At which share of S replaced by Te does the formation energy of Cs4SnS4 (P-43m) reach -0.8384 eV/atom, within 0.0080 eV/atom? Answered by PET-OMAD-S calculations in UPET 0.3.1. The settings are limited to 0, 25, 50, 75 and 100 %.

At 75 % the result is -0.8623 eV/atom.

The value is below target. One run does not show which way to go, so 100 % is tried next, giving -0.8227 eV/atom. The search ends with no setting in tolerance. The results for the neighbouring settings 75 % and 100 % bracket the target of -0.8384 eV/atom. 100 % comes closest, at -0.8227 eV/atom. Interpolating linearly between them gives about 90 %.